Which pressure gives Rb3Na2Br5 (I4/mmm) a band gap of 4.874 eV, within 0.040 eV, is determined here by calculations with SCAN in VASP. Before these calculations, the structures were relaxed with another method, PBE. Runs could be performed at 0, 2, 4, 6 and 8 GPa and at no other settings.

At 0 GPa, the first run yields 4.404 eV.

With the first run placed at the extreme end of the range and its result too low, the search could only move in one direction. 4 GPa was therefore tried next, giving 4.855 eV. Since this is within the tolerance of the target value, the search was complete after two runs.